At what pressure does the band gap of Al2SiO5 (P-1) come to 5.934 eV, within 0.010 eV? To find out, calculations were run with LDA in GPAW 26.7.0. The atomic positions and cell shapes were optimized in advance with another method, r2SCAN. Calculations are available only at the settings 0, 1.5, 3 and 4.5 GPa.

The search begins at 0 GPa, where the result is 5.716 eV.

The result of the first run, made at an end of the range, is too low. Only settings on one side are left, and 1.5 GPa comes next, giving 5.792 eV.

A straight line fitted to the previous two runs crosses the target at about 4.3 GPa. The next calculation uses the closest available setting, 4.5 GPa, and yields 5.937 eV.

This is close enough to the target of 5.934 eV, and the search stops.

For reference, the runs described above are given below in the order in which they were made.

```
pressure (GPa)  band gap (eV)
0                       5.716
1.5                     5.792
4.5                     5.937
```